At which biaxial strain in the (001) plane does the density of states near the Fermi level of ZrTiGe2 (Pmma) come to 0.596 states/eV per atom, within 0.004 states/eV per atom? Calculations with PBE in SIESTA answer this. Results are available for -2, -1, 0, +1 and +2 %, and nowhere in between.

First, at 0 %: 0.561 states/eV per atom. The value is below the target. With only one run, the direction is not yet known, so -1 % is tried next and gives 0.533 states/eV per atom. Drawing a straight line through the last two results puts the target near +1.2 %. The closest setting on offer, +1 %, gives 0.579 states/eV per atom. By a linear estimate from the last two runs, the target lies at about +1.7 %. Running at +2 %, the nearest available setting, gives 0.594 states/eV per atom. That result is close enough to 0.596 states/eV per atom, and the search stops after four runs.

Below is a record of each run described so far, listed in the order in which it was carried out.

```json
[
  {"strain (%)": 0, "DOS within 0.4 eV of the Fermi level (states/eV per atom)": 0.561},
  {"strain (%)": -1, "DOS within 0.4 eV of the Fermi level (states/eV per atom)": 0.533},
  {"strain (%)": 1, "DOS within 0.4 eV of the Fermi level (states/eV per atom)": 0.579},
  {"strain (%)": 2, "DOS within 0.4 eV of the Fermi level (states/eV per atom)": 0.594}
]
```